We searched 9 films with (110) faces for an ionisation energy of 5.171 eV (within 0.050 eV). The ionisation energy of each candidate was computed in turn with PBEsol in Quantum ESPRESSO 7.5. The following table collects the band gap for each candidate, as obtained in earlier calculations.

\begin{tabular}{lrrr}
\hline
candidate & crystal structure & film & band gap (eV) \\
\hline
HgS(110) & zinc blende & 6.2 Å & 0.813 \\
Sc2InN3(110) & I4/mmm & 9.1 Å & 1.176 \\
Zn2SO(110) & P4/mmm & 4.7 Å & 1.355 \\
Al2SbAs(110) & – & 9 Å, As at the surface & 0.797 \\
InAgS2(110) & I-42d & 8.2 Å & 1.211 \\
SiO2(110) & – & 12 Å, O at the surface & 3.938 \\
In2AsP(110) & I-42d & 8.5 Å & 1.043 \\
Al5In2N7(110) & – & 11 Å, In at the surface & 0.426 \\
CdSe(110) & zinc blende & 4.3 Å & 1.861 \\
\hline
\end{tabular}

Among films with (110) faces, a larger band gap has mostly gone together with a higher ionisation energy in earlier results. This trend guides which candidate we try next. For Zn2SO(110), the first candidate, we obtain 5.810 eV. To bring the result down, we pick a crystal with a smaller band gap, namely Al2SbAs(110) (0.797 eV), and obtain 5.048 eV. A straight line through the last two results puts the target at a band gap of about 0.887 eV. Of the candidates left, HgS(110) comes nearest, with 0.813 eV, and it gives 5.516 eV. At this point the search ends without a match. Going by the results so far and the rule that guided the search, the crystal we are looking for should have a band gap between 0.797 eV and 0.813 eV, yet none of the untried candidates falls in that range. The closest we came was Al2SbAs(110), with 5.048 eV.